One candidate at a time, PBEsol calculations in the unnamed code give the lattice parameter a of 10 crystals with the cubic perovskite structure, until one reaches 4.46 Å within 0.09 Å.

The table lists the known mean atomic mass of every candidate.

<table>
<tr><th>candidate</th><th>mean atomic mass (u)</th></tr>
<tr><td>CsBaI3</td><td>130.19</td></tr>
<tr><td>RbMgF3</td><td>33.35</td></tr>
<tr><td>LaCoO3</td><td>49.17</td></tr>
<tr><td>CsCdF3</td><td>60.46</td></tr>
<tr><td>CsSnCl3</td><td>71.59</td></tr>
<tr><td>BaZrSe3</td><td>93.09</td></tr>
<tr><td>BaTiO3</td><td>46.64</td></tr>
<tr><td>AlBiO3</td><td>56.79</td></tr>
<tr><td>KPdF3</td><td>40.50</td></tr>
<tr><td>CsSnI3</td><td>126.46</td></tr>
</table>

For crystals with the cubic perovskite structure, earlier results show mean atomic masses and lattice parameters a rising together in most cases, and the choice of candidates follows this.

First, CsBaI3 is calculated: 6.62 Å. This is too high, so a crystal with a lower mean atomic mass is next: AlBiO3, at 56.79 u. It gives 3.75 Å. A straight line through the last two results puts the target at a mean atomic mass of about 74.95 u. Of those left, CsSnCl3 comes nearest (71.59 u) and gives 5.53 Å. The last two results, joined by a straight line, point to a mean atomic mass of about 62.69 u. The nearest candidate left is CsCdF3 (60.46 u), which gives 4.46 Å. The result is within tolerance, and the search ends with this crystal after four runs.